At which pressure does the lattice parameter a of LaScO3 (P3m1) reach 3.6449 Å, within 0.0030 Å? We answer this with PBE calculations in Quantum ESPRESSO 7.5. The accessible settings are restricted to 0, 3, 6 and 12 GPa.

At 0 GPa, the result is 3.7117 Å.

The value is too high. Since pressure usually shortens the lattice parameters, the next setting is 6 GPa, which gives 3.6767 Å.

The last two results, joined by a straight line, meet the target near 11.5 GPa. At 12 GPa, the closest available setting, the value is 3.6466 Å.

The result lies within tolerance, so the search stops after three runs.